Pressure and the density of states near the Fermi level of VCl3 (R-3)

Calculations with LDA, performed in Quantum ESPRESSO 7.5, are used to determine the pressure at which VCl3 (R-3) attains a density of states near the Fermi level of 0.774 states/eV per atom, within 0.010 states/eV per atom. Before these calculations, the structures had been relaxed with PBE+D3(BJ). Runs are restricted to the settings 0, 2, 4 and 6 GPa.

At 0 GPa, the first run yields 0.966 states/eV per atom. At the limit of the range the value obtained was higher than required. The search therefore moves inward to 4 GPa, for which the calculation gives 0.807 states/eV per atom. The last step went the right way but not far enough, so the next run is made further on, at 6 GPa. It gives 0.769 states/eV per atom. As this is within the tolerance of the target value, no further runs were made. The search required three runs. An interpolation between the runs gives about 5.74 GPa for exactly 0.774 states/eV per atom.